Here we have 11 crystals that contain fluorine. We want one whose formation energy is −1.3244 eV/atom, give or take 0.0800 eV/atom. The runs use rev-vdW-DF2 in VASP, one candidate at a time. The table shows the volume per atom for each candidate. These values come from earlier calculations.

| candidate | structure | volume per atom (Å³) |
|---|---|---|
| ZnSiF6 | P4/mmm | 14.638 |
| MgGeF4 | Pmn2_1 | 11.853 |
| SiPbS2F2 | Pmn2_1 | 20.573 |
| SiSnSe2F2 | Pmn2_1 | 22.556 |
| Pb2AsF | Pmmn | 25.309 |
| WMoN3F3 | Cm | 15.641 |
| MgSnF4 | Pmn2_1 | 12.808 |
| CuBiNF | P3m1 | 17.031 |
| MgPbF4 | Pmn2_1 | 13.087 |
| BaSnF4 | P4/nmm | 17.407 |
| Sn4AsClF4 | Cm | 21.204 |

Earlier results for crystals that contain fluorine show a pattern. Those with a larger volume per atom mostly have a higher formation energy. We use this to choose the next candidate.

Our first choice is Pb2AsF. The calculated formation energy is −0.8408 eV/atom. Too high. We need a smaller volume per atom, so we take SiSnSe2F2 (22.556 Å³). It gives −1.3158 eV/atom. This is the crystal we want. It took two runs to find it.